Selection of crystals that contain zinc by basal-plane lattice thermal conductivity at 300 K

The search seeks, among 10 crystals that contain zinc, one with a basal-plane lattice thermal conductivity at 300 K of 4 W/(m K) to within 1 W/(m K), calculating each candidate in turn with PET-OMAD-S in UPET.

The table lists the known mean atomic mass of every candidate.

| candidate | structure | mean atomic mass (u) |
|---|---|---|
| Zn3HgS4 | P-4m2 | 66 |
| Mg2ZnO3 | I4/mmm | 27 |
| InGaZnO4 | R3m | 45 |
| Zn3HgSeS3 | P3m1 | 71 |
| Zn2CdS3 | I-4m2 | 57 |
| ZnBeSe2 | R3m | 58 |
| Zn2GaIn3O8 | R-3m | 48 |
| KLiZnTe2 | I-4m2 | 73 |
| ZnAg2GeTe4 | I-4 | 108 |
| Ca2ZnN2 | I4/mmm | 35 |

Earlier results for crystals that contain zinc show that those with a higher mean atomic mass mostly have a lower basal-plane lattice thermal conductivity at 300 K, which guides the choice of candidates.

Calculation begins with KLiZnTe2, whose basal-plane lattice thermal conductivity at 300 K is 1 W/(m K).

Too low, so the search turns to a lower mean atomic mass, choosing Zn3HgSeS3 (71 u), which gives 4 W/(m K).

It is thus the crystal sought, found after two runs.